A wanted work function among films that contain aluminium: work so far

The question is which of 12 films that contain aluminium has a work function of 4.622 eV, within 0.050 eV. I answer it by calculating the candidates one after another with PBEsol in GPAW.

I start from earlier calculations, which give the mean nearest-neighbour distance for every candidate:

| candidate | crystal structure | film | mean nearest-neighbour distance (Å) |
|---|---|---|---|
| TiAl(11-20) | WC type | 10.0 Å | 2.7309 |
| Al2Pt(111) | antifluorite | 6.8 Å | 2.4979 |
| Al3Pt2(10-10) | P-3m1 | 3.6 Å | 2.4693 |
| NbAl6W(010) | C2/m | 3.9 Å | 2.6125 |
| Al2Ir3Si4(111) | – | 10 Å, Al at the surface | 2.4133 |
| NaAlSi(100) | P4/nmm | 12.3 Å | 2.7031 |
| Al3NiCu(11-20) | P3m1 | 8.1 Å | 2.4058 |
| Al2Au3(111) | – | 12 Å, Al at the surface | 2.7731 |
| ZrAl3(100) | I4/mmm | 10.0 Å | 2.8165 |
| Mn2AlInGe2(001) | – | 12 Å, In at the surface | 2.5591 |
| Al2Ga(001) | C2/c | 6.9 Å | 2.8466 |
| Al2CoNi(110) | P4/mmm | 6.0 Å | 2.4260 |

To choose the next candidate, I relied on earlier results for films that contain aluminium: in these, a larger mean nearest-neighbour distance mostly comes with a smaller work function. Starting with NaAlSi(100), I get 3.405 eV for the work function. Since the result is too low, I moved to Al3NiCu(11-20), whose mean nearest-neighbour distance is smaller at 2.4058 Å. The result is 4.701 eV. From a linear estimate over the last two runs, the mean nearest-neighbour distance should be about 2.4239 Å. The closest remaining candidate is Al2CoNi(110) at 2.4260 Å, which gives 4.870 eV. Against the rule of thumb, Al2CoNi(110) took the result further from the target. The mean nearest-neighbour distance is clearly not the only factor, and the search goes on. Since the result is too high, I moved to Al2Pt(111), whose mean nearest-neighbour distance is larger at 2.4979 Å. The result is 4.146 eV. Drawing a straight line through the two latest results suggests a mean nearest-neighbour distance of roughly 2.4506 Å. The closest remaining crystal is Al3Pt2(10-10), at 2.4693 Å, which yields 4.628 eV. This crystal meets the target of 4.622 eV, and I stopped the search here.